Calculations in VASP 6.6.1 with PBE+D3(BJ) give the effective electron mass of one candidate at a time. The search covers 8 crystals of space group Cm that contain oxygen. The target is 0.454 mₑ, within 0.010 mₑ.

Earlier calculations give the minimum direct gap of each candidate. The table lists them.

```
candidate  minimum direct gap (eV)
MgSnO2                         2.4
ZnSn7O8                        1.0
ZnSnO2                         1.2
MgSn3O4                        1.4
ZnSn5O6                        1.3
CdSn5O6                        1.3
Zn4S3O                         0.8
CdSnO2                         0.9
```

Among crystals of space group Cm that contain oxygen, a larger minimum direct gap mostly goes with a larger effective electron mass. Earlier results show this. We use it to pick the next candidate.

The search begins with Zn4S3O. It gives 0.167 mₑ.

That is too low. So a crystal with a larger minimum direct gap comes next: MgSnO2, whose minimum direct gap is 2.4 eV. It gives 0.448 mₑ.

That is close enough to 0.454 mₑ. The search ends after two runs.